Finding a crystal with a chosen maximum gap near the Fermi level among antimony-doped crystals

Among 11 antimony-doped crystals, we want one whose maximum gap near the Fermi level comes to 1.732 eV, within 0.050 eV. The calculations use r2SCAN+D3(BJ) in the unnamed code, one candidate at a time.

Here is the distance to the site's neighbours for each candidate, as found in earlier calculations:

```
candidate   crystal structure                      defect  mean distance to neighbours (Å)
CdSiP2                  I-42d  Sb-doped, cell of 32 atoms                           2.5610
SiS2                   P2_1/c  Sb-doped, cell of 36 atoms                           2.4810
WMoSe2S2                   Cm  Sb-doped, cell of 36 atoms                           2.7120
ZrGeTe4                Cmc2_1  Sb-doped, cell of 36 atoms                           2.9188
AlGa3P4                 P-4m2  Sb-doped, cell of 32 atoms                           2.5441
KNaSe            half-Heusler  Sb-doped, cell of 24 atoms                           3.2919
HfS3                   P2_1/m  Sb-doped, cell of 32 atoms                           2.8698
BeCdSn2P4                 I-4  Sb-doped, cell of 32 atoms                           2.5501
W2Se3S                   P3m1  Sb-doped, cell of 24 atoms                           2.7432
Zn3CdS4                  P3m1  Sb-doped, cell of 32 atoms                           2.6756
ZnCu2SiSe4             Pmn2_1  Sb-doped, cell of 32 atoms                           2.6447
```

We can use a trend seen in earlier results for antimony-doped crystals. Those with a larger distance to the site's neighbours mostly have a smaller maximum gap near the Fermi level, which tells us where to look.

1. The first candidate is Sb-doped HfS3, which gives 0.288 eV.
2. That is too low, so next we try a crystal with a smaller distance to the site's neighbours: Sb-doped SiS2, whose distance to the site's neighbours is 2.4810 Å. It gives 1.732 eV.

That is the crystal we wanted. The search ends here.